The aim is to find the pressure at which NiSi (Pnma) has a shortest interatomic distance of 2.251 Å, to within 0.001 Å. Each run uses r2SCAN in the unnamed plane-wave code. Only the settings 0, 0.3, 0.7, 1.5, 3, 5, 7.5 and 10 GPa can be computed.

A first calculation at 0 GPa yields 2.264 Å. It is established that pressure usually brings the atoms closer together. With the value so far too high, the search continues at 3 GPa. The result is 2.256 Å. A straight line through the last two runs reaches the target at about 4.87 GPa. The nearest available setting is 5 GPa, which gives 2.250 Å. This meets the tolerance. The search is complete.